To find the share of Al replaced by In at which AlN (rock salt) had a mean nearest-neighbour distance of 2.20 Å, within 0.02 Å, a series of r2SCAN+D3(BJ) calculations was run in VASP 6.6.1. Only the settings 0, 25, 50, 75 and 100 % were available for the runs.

Starting at 25 %, the first result was 2.12 Å.

Too low a value had been obtained, and with only one run the direction was unclear. At 50 %, the second run gave 2.20 Å. This met the target within the tolerance, which concluded the search.